The question is at which strain along [111] under uniaxial stress the volume per atom of Sr4Bi3 (I-43d) reaches 37.19 Å³, within 0.02 Å³. Calculations with PET-MAD-S 1.6 in UPET 0.3.1 answer it. Calculations can be performed at -1.2, 0, +1.2 and +2.4 % and at no other setting.

The search starts at 0 %. The result is 37.31 Å³.
The last result was too high. It follows from physics that stretching a crystal usually gives it more volume. The search accordingly proceeds to -1.2 %. The run gives 37.18 Å³.
This lies within the tolerance. The search ends after two runs.
Interpolating between the runs gives about -1.11 % for exactly 37.19 Å³.